Which of 11 niobium-doped crystals that contain nitrogen has a change in volume per atom of -0.70 %, within 0.06 %? The change in volume per atom is calculated for one candidate at a time, with PBEsol in Quantum ESPRESSO.

We start from known values of the distance to the site's neighbours. Earlier calculations give them for all candidates, as listed below.

```
candidate  crystal structure                      defect  mean distance to neighbours (Å)
TaW2MoN4               P-3m1  Nb-doped, cell of 32 atoms                             2.22
WN                   WC type  Nb-doped, cell of 36 atoms                             2.20
TiVCN                    R3m  Nb-doped, cell of 28 atoms                             2.14
ZrHfTiN3                P3m1  Nb-doped, cell of 24 atoms                             2.21
Hf3C2N                I4/mmm  Nb-doped, cell of 30 atoms                             2.28
Hf4N3                    R3m  Nb-doped, cell of 28 atoms                             2.20
HfMoN2                 P-6m2  Nb-doped, cell of 36 atoms                             2.28
WMoN2                   P3m1  Nb-doped, cell of 32 atoms                             2.19
HfCr3N4                Pm-3m  Nb-doped, cell of 32 atoms                             2.19
TiMoN2              P6_3/mmc  Nb-doped, cell of 32 atoms                             2.15
ZrN                rock salt  Nb-doped, cell of 32 atoms                             2.27
```

For niobium-doped crystals that contain nitrogen, earlier results link the distance to the site's neighbours and the change in volume per atom. A larger distance to the site's neighbours mostly means a smaller change in volume per atom. The choice of candidates follows this rule. First, Nb-doped TiMoN2 is calculated. The result is 0.66 %. The value exceeds the target. Nb-doped TaW2MoN4, whose distance to the site's neighbours is larger at 2.22 Å, is calculated next. It gives 0.00 %. The result is above the target. The next choice is Nb-doped ZrN, with a larger distance to the site's neighbours of 2.27 Å. It gives -0.72 %. This is the crystal we were looking for. No more candidates are needed.